This search looks for the share of Si replaced by Ge at which SiO2 (rutile) has a static permittivity of 10.64, within 0.20. Each run uses PBEsol in VASP. Runs are available only at 0, 25, 50, 75 and 100 %.

The first run, at 75 %, gives 13.27.
This is above the target. A second run at 50 % is needed to see the trend. It gives 12.70.
The result is closer but not yet there. A run further on, at 25 %, gives 11.65.
A straight line through the last two runs reaches the target at about 1 %. The nearest available setting is 0 %. It gives 10.59.
This value lies close enough to the target of 10.64. The search is complete.